We want to find the number of layers at which the mean nearest-neighbour distance of HfSeS (P3m1) comes to 2.5857 Å, to within 0.0005 Å, using MACE-MPA-0+D3(BJ) calculations in MACE. The available settings are 1, 2, 3 and 5 layers, and any answer must come from this list.

Our first calculation was done at 3 layers. It gives 2.5770 Å.

The value is below the target. With only one point we cannot yet see the direction, so the next run was at 1 layer, giving 2.5856 Å. That meets the target of 2.5857 Å within the tolerance, which ends the search after two runs.